We look for the biaxial strain in the (0001) plane at which ZrHfSe2S2 (P3m1) has a band gap of 0.567 eV. A deviation of up to 0.010 eV is accepted. Each run is a PBE+D3(BJ) calculation with the unnamed plane-wave code. The list of possible settings is fixed: -1.2, 0, +1.2 and +2.4 %. Runs at other settings are not possible.

The search begins at 0 %, with a result of 0.454 eV. Too low so far. We do not yet know which way to move, so we test +1.2 %. This gives 0.527 eV. A linear estimate from the last two points puts the target near +1.9 %. We run +2.4 %, the closest setting. It gives 0.573 eV. That is within the tolerance of the target. The search ends here.